At which biaxial strain in the (0001) plane does the maximum zone-centre phonon frequency without LO shift of WMoS4 (P-6m2) reach 449.83 cm⁻¹, within 0.70 cm⁻¹? We answer this with optB88-vdW calculations in SIESTA. The calculations are limited to a fixed set of settings, namely 0, +0.75, +1.5 and +2.25 %.

The search begins at +0.75 %, with a result of 447.85 cm⁻¹.

This is too low, and a single run does not show which way to go, so a second run follows at 0 %. It gives 451.29 cm⁻¹. Between 0 % and +0.75 %, which sit next to each other among the available settings, the result crosses the target of 449.83 cm⁻¹. Neither one falls within the tolerance, though, so the search stops without a match. 0 % comes closest with 451.29 cm⁻¹, and a straight line between the two would hit the target near +0.32 %.